Out of 13 crystals of four elements, one is sought whose estimated Vickers hardness equals 4.9 GPa within 0.2 GPa. The estimated Vickers hardness is computed candidate by candidate with PBE+D3(BJ) in CP2K 2026.2. For each candidate, earlier calculations provide the volume per atom. They are summarised below.

```json
[
  {"candidate": "AlInSbP", "structure": "P3m1", "volume per atom (Å³)": 27.4},
  {"candidate": "AlInAsP", "structure": "Pmm2", "volume per atom (Å³)": 24.2},
  {"candidate": "AlBSbAs", "structure": "R3m", "volume per atom (Å³)": 20.9},
  {"candidate": "AlGaSbAs", "structure": "R3m", "volume per atom (Å³)": 26.0},
  {"candidate": "AlGaIn2Sb4", "structure": "I-42m", "volume per atom (Å³)": 32.1},
  {"candidate": "AlInB2Sb4", "structure": "P-4m2", "volume per atom (Å³)": 24.6},
  {"candidate": "AlInSbAs", "structure": "Pmm2", "volume per atom (Å³)": 28.8},
  {"candidate": "GaBSbAs", "structure": "R3m", "volume per atom (Å³)": 20.6},
  {"candidate": "Al4SbAs2P", "structure": "Pm", "volume per atom (Å³)": 23.6},
  {"candidate": "GaInSbAs", "structure": "R3m", "volume per atom (Å³)": 29.1},
  {"candidate": "InBSbAs", "structure": "R3m", "volume per atom (Å³)": 23.3},
  {"candidate": "Al2GaSb2As", "structure": "P3m1", "volume per atom (Å³)": 27.2},
  {"candidate": "AlGaIn2Sb4", "structure": "I-4", "volume per atom (Å³)": 32.0}
]
```

In crystals of four elements, the estimated Vickers hardness and the volume per atom have mostly varied in opposite directions in earlier results. The search relies on this tendency when choosing candidates.

1. The search starts with GaBSbAs, which gives 8.5 GPa.
2. The result is above the target. Moving to a larger volume per atom leads to AlInSbAs, whose volume per atom is 28.8 Å³. The calculation gives 4.2 GPa.
3. A straight line through the last two results puts the target at a volume per atom of about 27.5 Å³. Of the remaining candidates, AlInSbP comes nearest, with 27.4 Å³. It gives 4.3 GPa.
4. This result is too low. A crystal with a smaller volume per atom is taken next. This is AlGaSbAs, with a volume per atom of 26.0 Å³, and it gives 5.0 GPa.

It meets the target of 4.9 GPa within the tolerance. The search ends after four runs.